Target: a formation energy of -3.208 eV/atom, within 0.030 eV/atom, among 13 crystals that contain silicon. Candidates are computed in turn with PBEsol in GPAW 26.7.0. Each candidate's volume per atom, taken from earlier calculations:

```json
[
  {"candidate": "Zr3SiO8", "structure": "Cmmm", "volume per atom (Å³)": 11.4},
  {"candidate": "Si3Ge5Sn2", "structure": "Imm2", "volume per atom (Å³)": 23.9},
  {"candidate": "Ta2Si", "structure": "CdI2 type", "volume per atom (Å³)": 17.2},
  {"candidate": "Si5Sn3", "structure": "Pm", "volume per atom (Å³)": 24.9},
  {"candidate": "CoRuSi4", "structure": "P4/mmm", "volume per atom (Å³)": 13.6},
  {"candidate": "HfTaNbSi6", "structure": "P2", "volume per atom (Å³)": 14.8},
  {"candidate": "Si6Ge5Sn", "structure": "P3m1", "volume per atom (Å³)": 22.3},
  {"candidate": "TiCoNi2Si8", "structure": "Cmmm", "volume per atom (Å³)": 13.8},
  {"candidate": "Zr10AlSi6Sn", "structure": "P-31m", "volume per atom (Å³)": 18.4},
  {"candidate": "Mg6SiTe2C", "structure": "Fm-3m", "volume per atom (Å³)": 21.0},
  {"candidate": "TaNbSi4", "structure": "P2", "volume per atom (Å³)": 14.4},
  {"candidate": "Ru4Si3Ge", "structure": "R3", "volume per atom (Å³)": 13.2},
  {"candidate": "NiPdSi2", "structure": "Pmn2_1", "volume per atom (Å³)": 13.3}
]
```

Earlier results for crystals that contain silicon show that a larger volume per atom mostly goes with a higher formation energy, which guides the choice.

1. CoRuSi4 comes first. Its formation energy is -0.437 eV/atom.
2. To come down, the next choice is Zr3SiO8, whose volume per atom of 11.4 Å³ is smaller. It gives -3.191 eV/atom.

The result meets the target of -3.208 eV/atom, which ends the search with this crystal.